The task is to find the share of In replaced by Al at which Mg5In2 (C2/m) has a volume per atom of 21.1 Å³, allowing a deviation of 0.1 Å³. To do so, we perform calculations with PET-MAD-S 1.6 in UPET. The available settings are limited to 25, 50, 75 and 100 %, and the answer must be sought among these.

The first run, at 75 %, gives 21.5 Å³.

The result exceeds the target. With only one point, the right direction is unknown, so a second calculation follows at 100 %. It gives 21.1 Å³. The value agrees with the target of 21.1 Å³ within the tolerance, which concludes the search after two runs.